We search for the biaxial strain in the (001) plane at which the in-plane stress of Ba2ZrHfO6 (Fm-3m) reaches -3.52 GPa within 0.30 GPa, using PET-OMat-S calculations in UPET. The available settings are limited to -1, -0.5, +0.5 and +1 %.

The first run, at +1 %, gives 3.16 GPa.

The current value is too high. Since more stretching needs more tensile stress, the next run uses -0.5 % and gives -1.71 GPa.

The last two runs define a straight line that meets the target at about -1.06 %. We therefore calculate at -1 %, the nearest option, which gives -3.51 GPa.

The result meets the target of -3.52 GPa within the tolerance, so the search stops after three runs.